The target is an in-plane stress of −3.429 GPa (within 0.300 GPa) for Ga3In3WO12 (R3). Calculations with PET-OMat-S in UPET 0.3.1 locate the required biaxial strain in the (0001) plane. Within this study, simulations are restricted to -2, -1, +1 and +2 %.

Initially, at +2 %, the value is 2.695 GPa.

The value so far is too high. Since more stretching needs more tensile stress, the next run uses +1 % and gives 1.603 GPa.

Further along, at −1 %, the result is −1.549 GPa.

The linear estimate from the last two runs is about −2.2 %. At −2 %, nearest to it, the result is −3.251 GPa.

Agreement with the target of −3.429 GPa is within the tolerance, which concludes the search after four runs.